Which of 12 crystals that contain oxygen has a minimum direct gap of 2.952 eV, within 0.200 eV? We calculate the minimum direct gap for one candidate at a time, with HSE06@PBE in GPAW. The structures used here come from an earlier relaxation with PBE, a different method.

Each candidate's mean atomic mass is already available:

| candidate | mean atomic mass (u) |
|---|---|
| LiBiO2 (R-3m) | 62 |
| SiO2 (C2/c) | 20 |
| NaYZr2O6 (Amm2) | 39 |
| Sr2TaSbO6 (I4/m) | 57 |
| Li6MoSiO8 (Pm) | 18 |
| HfSn3O8 (Cmmm) | 55 |
| ZnBe3O4 (I-42m) | 20 |
| Y2ZrHgO6 (P2_1/c) | 57 |
| ZrHfPb2O6 (Cm) | 78 |
| KBrO3 (R3m) | 33 |
| SiGeSn2O8 (P2/m) | 39 |
| Y2Si2O7 (P2_1/m) | 31 |

In earlier results for crystals that contain oxygen, the minimum direct gap mostly falls as the mean atomic mass rises, so a higher mean atomic mass points to a smaller minimum direct gap. This guides our choice.

We start with Li6MoSiO8. Its minimum direct gap comes out as 4.680 eV. That is too high, so the next crystal should have a higher mean atomic mass: NaYZr2O6, with 39 u. It gives 5.390 eV. Against the rule of thumb, NaYZr2O6 took us away from the target. The mean atomic mass alone does not decide the result, so the search goes on. Since the value is too high, the next candidate has a higher mean atomic mass: LiBiO2 with 62 u, giving 2.483 eV. Too low. We pick a crystal with a lower mean atomic mass, Sr2TaSbO6 (57 u), and get 2.979 eV. This is the crystal we were looking for.